The question addressed here was at which biaxial strain in the (110) plane the density of Si (diamond) would equal 2.383 g/cm³ to within 0.005 g/cm³. It was answered with spline MEAM calculations in LAMMPS. The grid of settings comprised -1.6, -0.8, 0, +0.8 and +1.6 % only.

The first run, at +1.6 %, gave 2.288 g/cm³.
The run so far had given a value that was too low. The next setting, 0 %, was taken on the side indicated because stretching a crystal usually lowers its density. It yielded 2.329 g/cm³.
From the last two points, a linear estimate put the target at roughly -2.11 %. The closest setting, -1.6 %, was used next and gave 2.380 g/cm³.
The value was within the tolerance, and the search was complete after three runs.